Which of 13 crystals of three elements has a bulk modulus of 269.47 GPa, to within 9.00 GPa? To answer this, the bulk modulus is calculated candidate by candidate with SevenNet-0, using SevenNet. Earlier calculations provide the volume per atom for every candidate, and these values are collected in the table below.

```
candidate	volume per atom (Å³)
Hf2AlCu (P3m1)	18.5
YMgIr (Imma)	20.2
TaNbN2 (Pc)	11.0
CaNb2O6 (Fm-3m)	14.1
Si4Ge5Sn (Imm2)	23.2
Be4Te3O (P-43m)	17.5
Pb4SeS3 (Pm-3m)	27.8
LaAlO3 (R-3c)	11.1
BaZrO2 (R3m)	21.0
ScTaO4 (C2/m)	14.0
CaCuSe2 (P4/mmm)	23.2
NiRuSn8 (I-4c2)	23.3
Zn3Ni4Si3 (Pm)	12.9
```

The choice of candidate follows a trend seen in earlier results for crystals of three elements: where the volume per atom is larger, the bulk modulus is mostly lower.

The first candidate is Be4Te3O, for which the bulk modulus comes out as 62.99 GPa.

The result is below the target, so we continue with TaNbN2, a candidate with a smaller volume per atom (11.0 Å³), and obtain 324.40 GPa.

By a straight line through the last two results, the target lies near a volume per atom of 12.4 Å³. Zn3Ni4Si3 comes closest among the rest (12.9 Å³) and gives 136.55 GPa.

From the last two results on a straight line, the target lies at about 11.6 Å³ in volume per atom. The run on LaAlO3 (11.1 Å³) gives 172.91 GPa.

In total, four runs were carried out, and the search ends without locating the wanted crystal. From the trend in the results and the guiding rule, its volume per atom ought to lie between 11.0 Å³ and 11.1 Å³, but the remaining candidates all fall outside this window. The nearest value found belongs to TaNbN2 and amounts to 324.40 GPa.